At which biaxial strain in the (001) plane does the density of Ba2FeWO6 (Fm-3m) reach 7.62 g/cm³, within 0.01 g/cm³? This is answered with PBEsol calculations in VASP. Possible runs are restricted to the settings -1, 0, +1 and +2 %.

At +2 % the result is 7.54 g/cm³. Current value: too low. Because stretching a crystal usually lowers its density, the search moves toward +1 %. Result: 7.62 g/cm³. That is close enough to the target 7.62 g/cm³, and the search ends after two runs.